I searched 10 crystals of space group Cm for a band gap of 0.5 eV, allowing 0.1 eV. The calculations were made with r2SCAN in GPAW, one candidate after another. The structures were not relaxed in these calculations but had been relaxed with rev-vdW-DF2 before.

Below is the mean atomic mass of every candidate, which did not need to be calculated:

```
candidate  mean atomic mass (u)
Re2Se3S                  106.90
Ge4TeSeS2                 70.15
MgGeO2                    32.23
Mn2AsPS6                  40.81
MgGeSn2O4                 49.79
Pt2Se3S                  109.86
CdGeSn2O4                 60.81
PtSnSe2S2                 89.31
ZnGeSn2O4                 54.93
WMo3O12                   41.48
```

For crystals of space group Cm, earlier results indicate that the band gap is mostly smaller where the mean atomic mass is higher. The choice of candidates followed this.

For Re2Se3S, the first candidate, the result was 0.0 eV. The result being too low, the next candidate was PtSnSe2S2, which has a lower mean atomic mass (89.31 u). It gave 0.5 eV. The search can stop here, as this crystal matches the target value, 0.5 eV.